**Finding a crystal of chosen shear modulus among crystals that contain tin**

The aim is to find, among 12 crystals that contain tin, one with a shear modulus of 25.43 GPa, to within 2.00 GPa. The shear modulus is calculated with r2SCAN in the unnamed code, one candidate at a time.

The table sets out the volume per atom of every candidate, as known from earlier calculations.

| candidate | structure | volume per atom (Å³) |
|---|---|---|
| CdSnAs2 | I-42d | 28.37 |
| Si6Ge5Sn | P31m | 22.21 |
| Ni2AgSn | Heusler | 14.34 |
| Ge11Sn | P3m1 | 23.82 |
| Sc4Au4Ge3Sn | P-43m | 20.79 |
| Mg2SnSe3 | Immm | 23.10 |
| SnPb3S4 | Pm-3m | 26.22 |
| Ni3Cu3Sn2 | P-6m2 | 13.19 |
| HfSi2SnO8 | I-4m2 | 10.70 |
| SnSeS | Imma | 25.44 |
| SnSe | P4_2/mmc | 30.21 |
| Cs2SnCl6 | Fm-3m | 32.00 |

Among crystals that contain tin, a larger volume per atom has mostly gone with a lower shear modulus in earlier results. The choice follows this.

First comes Ni3Cu3Sn2. Its shear modulus is 56.94 GPa. Above target. Next is Sc4Au4Ge3Sn, whose volume per atom is larger, at 20.79 Å³. It returns 47.29 GPa. That is too high. The next candidate has a larger volume per atom: SnPb3S4 (26.22 Å³), which gives 31.65 GPa. A straight line through the last two results puts the target at a volume per atom of about 28.38 Å³. Of those left, CdSnAs2 comes nearest (28.37 Å³) and gives 25.58 GPa. The result is close enough to the target, and the search among crystals stops here.